Goal: a density of 11.474 g/cm³ (within 0.009 g/cm³) for MnFeNiPt (Pmm2), reached by changing the biaxial strain in the (001) plane. Calculations were done with MACE-MPA-0 in MACE 0.3.16. Only the settings -1.5, -1, -0.5 and 0 % were available for the runs.

The search began at -1 %. The result was 11.601 g/cm³. Because stretching a crystal usually lowers its density and the last result was too high, the next setting followed directly: -0.5 %. Its run gave 11.540 g/cm³. A straight line through the last two runs reached the target at about +0.04 %. The nearest available setting was 0 %, which gave 11.476 g/cm³. It lay within the tolerance, and the search stopped there.

For reference, all runs are given below in the order in which they were performed.

| strain (%) | density (g/cm³) |
|---|---|
| -1 | 11.601 |
| -0.5 | 11.540 |
| 0 | 11.476 |